Screening crystals of space group Cmmm that contain oxygen for a target band gap

Task: among 11 crystals of space group Cmmm that contain oxygen, locate one whose band gap lies within 0.10 eV of 2.26 eV. Each candidate gets its own PBE calculation in VASP.

The mean nearest-neighbour distances of the candidates come from earlier calculations and are listed below.

| candidate | mean nearest-neighbour distance (Å) |
|---|---|
| Zr3HfO8 | 2.105 |
| La2ScTaO7 | 2.151 |
| BiSbO4 | 2.073 |
| Ca3ZrSn2O9 | 2.149 |
| BaZr2PbO6 | 2.247 |
| YNbO4 | 2.034 |
| W3O8 | 1.926 |
| Cr3MoO8 | 1.930 |
| TaRuO4 | 2.011 |
| MnSnO4 | 1.944 |
| HfVO4 | 1.971 |

Earlier results for crystals of space group Cmmm that contain oxygen show that those with a larger mean nearest-neighbour distance mostly have a larger band gap. This guides the choice of candidates.

1. Cr3MoO8 goes first, with a band gap of 0.00 eV.
2. Since the value is too low, we try Zr3HfO8, which has a larger mean nearest-neighbour distance (2.105 Å). Result: 3.60 eV.
3. The linear estimate from the last two results points to a mean nearest-neighbour distance near 2.040 Å. The closest remaining candidate is YNbO4, at 2.034 Å. Result: 2.26 eV.

That settles it. This crystal is the one sought, found after three runs.